Sought: the share of Si replaced by Ge that gives Si (diamond) a bulk modulus of 67.6 GPa ± 0.7 GPa. Method: AM05. Program: VASP. Calculations are available only at 0, 12.5, 62.5, 87.5 and 100 %.

At 12.5 %, the calculation yields 89.7 GPa. Too high, and with a single point the direction is undetermined. A second run at 62.5 % yields 76.4 GPa.

A straight line through the last two results puts the target near 96 %. At 100 %, the nearest setting available, the value is 65.6 GPa. A straight line through the last two runs reaches the target at about 93 %. The nearest available setting is 87.5 %, which gives 69.3 GPa. Neither 87.5 % nor 100 % gives a result within the tolerance, although the target 67.6 GPa lies between their results and no setting lies between them. The better of the two is 87.5 %, at 69.3 GPa. The linear estimate for the target is about 93 %.

The following table lists all runs, ordered by time of execution.

| share replaced (%) | bulk modulus (GPa) |
|---|---|
| 12.5 | 89.7 |
| 62.5 | 76.4 |
| 100 | 65.6 |
| 87.5 | 69.3 |